We want to know at which biaxial strain in the (0001) plane the strain normal to the plane of Ti3Co3SiGe2 (P-6) comes to 1.369 %, allowing a deviation of 0.300 %. Calculations with SevenNet-0 in SevenNet 0.13.0 give the answer. The set of allowed settings is limited to -2, -1, +1 and +2 %.

The first run, at +2 %, gives −2.631 %. We know that a crystal that is stretched in a plane usually gets thinner across it. With the current value too low, this points to +1 % as the next setting, which gives −1.293 %. From the last two runs, a linear estimate gives about −1.0 %. The run at −1 %, the nearest setting available, yields 1.250 %. This is within the tolerance. The search ends at −1 %, with a value of 1.250 %.

The table below lists all the runs described above, in the order in which they were carried out.

```
strain (%)  normal strain (%)
2                      −2.631
1                      −1.293
−1                      1.250
```